## Screening crystals of two elements for a target minimum direct gap

Which of 12 crystals of two elements has a minimum direct gap of 4.6 eV, within 0.3 eV? The candidates were calculated one at a time with SCAN in GPAW 26.7.0 to answer this. Before these calculations, all structures were relaxed with PBEsol. The candidates are listed below together with their mean atomic mass, known in advance.

```
candidate,mean atomic mass (u)
ZrO2 (P4_2/nmc),41.1
SiGe5 (I-4m2),65.2
AlN (zinc blende),20.5
SiO2 (I-42d),20.0
SiO2 (P6_222),20.0
Si3N4 (P6_3/m),20.0
BN (zinc blende),12.4
ZrS2 (P4_2/nmc),51.8
RuGe (zinc blende),86.8
HfO2 (Pca2_1),70.2
CO2 (Ima2),14.7
GaN (zinc blende),41.9
```

Since earlier results for crystals of two elements mostly pair a higher mean atomic mass with a smaller minimum direct gap, candidates were chosen with this in mind.

The first calculation, for SiO2 (P6_222), gives a minimum direct gap of 6.4 eV. Being too high, the result leads to ZrO2, a candidate with a higher mean atomic mass of 41.1 u. Its calculation gives 4.8 eV. That matches 4.6 eV within the tolerance, so this crystal is the one being looked for.